## Selecting from crystals of space group R-3m that contain silicon by density of states near the Fermi level

Which of the 8 crystals of space group R-3m that contain silicon reaches a density of states near the Fermi level of 0.635 states/eV per atom, within 0.010 states/eV per atom? To answer this, revTPSS calculations in VASP are run for one candidate at a time. Before these calculations, all structures were relaxed with r2SCAN.

The following table gives the mean atomic mass of each candidate, which is already known.

| candidate | mean atomic mass (u) |
|---|---|
| NbMoSi2 | 61.3 |
| NbWSi2 | 83.2 |
| Nb2SiC | 56.5 |
| Ta2SiC | 100.5 |
| Mo2SiC | 58.0 |
| NbVSi2 | 50.0 |
| Hf5Si4N | 101.9 |
| V2SiC | 35.5 |

Among crystals of space group R-3m that contain silicon, a higher mean atomic mass has mostly gone with a lower density of states near the Fermi level in earlier results. The choice of candidates follows this trend. A first calculation, for Hf5Si4N, yields a density of states near the Fermi level of 0.428 states/eV per atom. This is too low, so a crystal with a lower mean atomic mass is next: NbMoSi2, with 61.3 u. It gives 0.879 states/eV per atom. Linear estimation from the last two results suggests a mean atomic mass of about 83.3 u. With 83.2 u, NbWSi2 is the nearest candidate left. It yields 0.746 states/eV per atom. A straight line through the last two results puts the target at a mean atomic mass of about 101.5 u. Of those left, Ta2SiC comes nearest (100.5 u), and it gives 0.649 states/eV per atom. Here the screening comes to an end with no hit. The rule behind the search, together with the results so far, calls for a mean atomic mass between 100.5 u and 101.9 u, and the list of untried candidates holds none in that range. With 0.649 states/eV per atom, the value for Ta2SiC was the closest.